The aim was to find which of 10 films with (11-20) faces has an electron affinity of 3.5 eV to within 0.1 eV. Candidates were calculated one after another with GPAW at the PBEsol level. Below, the band gap known from earlier calculations is tabulated for each of the candidates.

| candidate | crystal structure | film | band gap (eV) |
|---|---|---|---|
| MgZnCdO3(11-20) | P3m1 | 10.0 Å | 1.120 |
| ZnCdO2(11-20) | P3m1 | 10.1 Å | 0.648 |
| Ba2PCl(11-20) | R-3m | 4.6 Å | 1.348 |
| SiGe(11-20) | wurtzite | 3.9 Å, H-capped | 2.903 |
| HfZnO3(11-20) | R3c | 7.9 Å | 2.933 |
| B2PN(11-20) | P3m1 | 5.8 Å | 0.816 |
| LuCuIN(11-20) | P3m1 | 5.6 Å | 1.024 |
| PtTeSe(11-20) | P3m1 | 3.9 Å | 0.000 |
| SiGeSn(11-20) | P3m1 | 8.3 Å, H-capped | 0.994 |
| GeTe(11-20) | R3m | 4.2 Å | 0.374 |

The choice of the next candidate was based on earlier results for films with (11-20) faces, according to which a larger band gap is mostly accompanied by a smaller electron affinity.

A value of 2.8 eV was obtained for the first candidate, LuCuIN(11-20).

As the value was too low, GeTe(11-20) was taken next because of its smaller band gap of 0.374 eV. A value of 4.1 eV was obtained.

According to a linear estimate, the target corresponded to a band gap of about 0.674 eV. The next candidate was ZnCdO2(11-20) (0.648 eV), which gave 5.2 eV.

Contrary to expectation, the value obtained for ZnCdO2(11-20) lies further from the target, showing that the band gap alone does not govern the outcome. The search was continued. As the value was too high, SiGeSn(11-20) was taken next because of its larger band gap of 0.994 eV. A value of 3.5 eV was obtained.

With this value, the crystal sought was found, and no further candidates were examined.